This section describes a search among 14 crystals that contain palladium for a density of states near the Fermi level of 0.458 states/eV per atom, with a tolerance of 0.008 states/eV per atom. Calculations are performed with LDA in Elk, one candidate at a time. The crystal structures used here had been relaxed beforehand with r2SCAN. The candidates are listed below together with their mean atomic mass, which is known beforehand.

| candidate | structure | mean atomic mass (u) |
|---|---|---|
| AgPd2Sn | P4/mmm | 109.9 |
| ScPd2Sn | Heusler | 94.1 |
| Zn2CuPd | P4/mmm | 75.2 |
| LiPd2Ge | Heusler | 73.1 |
| PdTe | NiAs type | 117.0 |
| LiGa2Pd | Heusler | 63.2 |
| CaPd2As2 | I4/mmm | 80.6 |
| CuPd2Sn | P4/mmm | 98.8 |
| TiPd2Sn | Heusler | 94.9 |
| AlPd | CsCl type | 66.7 |
| In3Ni2Pd | Cmmm | 94.7 |
| LiMg2Pd | Heusler | 40.5 |
| PdSe | NiAs type | 92.7 |
| LiPd2Si | Heusler | 62.0 |

Among crystals that contain palladium, earlier results show that the density of states near the Fermi level is mostly higher where the mean atomic mass is higher. The candidates are chosen with this in mind. A first calculation is made for CuPd2Sn, yielding 0.411 states/eV per atom. This result is below the target, so a crystal with a higher mean atomic mass is taken next: AgPd2Sn, whose mean atomic mass is 109.9 u. It gives 0.461 states/eV per atom. The target is thereby met within the tolerance, and this crystal is taken as the one looked for.